## Finding the biaxial strain in its plane at which Bi2TeSe2 (single layer) reaches a target electron affinity

The question: at which biaxial strain in its plane does the electron affinity of Bi2TeSe2 (single layer) reach 4.514 eV, within 0.020 eV? We answer it with RPBE+D3 calculations in GPAW. Runs are possible only at -1.6, -0.8, 0, +0.8 and +1.6 %.

The first run is at 0 %. It gives 4.702 eV. That is above the target. A single run cannot tell the direction, so we also try +0.8 %. It gives 4.796 eV. The linear estimate from the last two runs is about -1.60 %. We take -1.6 %, the closest available setting. The result is 4.503 eV. The tolerance is met, and no further run is needed.